Aim: among 11 crystals that contain niobium, find one with a formation energy of −1.7473 eV/atom (tolerance 0.0400 eV/atom). Each candidate is calculated in turn with r2SCAN+SOC, using the unnamed plane-wave code. Previously calculated volume per atom per candidate:

| candidate | volume per atom (Å³) |
|---|---|
| Ta2NbRuN4 (Pmm2) | 10.69 |
| TiNbN2 (Pmm2) | 10.29 |
| Ta2Nb2CN (P3m1) | 13.72 |
| TiTaNbAl5 (P4/mmm) | 16.11 |
| NbMoN2 (P6_3/mmc) | 10.42 |
| NbAl2Ru (I-4m2) | 15.15 |
| HfNb5N6 (P-6m2) | 10.80 |
| NbMoSi (Fmmm) | 15.30 |
| Ti3NbN4 (Pmmm) | 9.82 |
| Nb4MoC2N3 (P-6m2) | 10.87 |
| Nb2W (I4/mmm) | 17.21 |

Earlier results for crystals that contain niobium show that those with a larger volume per atom mostly have a higher formation energy. Used this to choose the next candidate.

Run 1: Nb4MoC2N3, with a formation energy of −0.9117 eV/atom. Result above target. Next candidate Ti3NbN4, whose volume per atom of 9.82 Å³ is smaller. It gives −1.7442 eV/atom. This crystal meets the target of −1.7473 eV/atom. Search ended after two runs.